The question here is which biaxial strain in the (001) plane brings the volume per atom of Sr2HfSnO6 (C2/m) to 13.6 Å³, within 0.1 Å³. We answer it with PBE calculations in VASP. The possible settings are -1, 0, +1 and +2 %. Runs at other values are not an option.

To begin with, a run at 0 % gives 13.8 Å³.
The value so far is too high. Since stretching a crystal usually gives it more volume, the next setting to try is -1 %, which gives 13.6 Å³.
With this result inside the tolerance, the search is complete after two runs.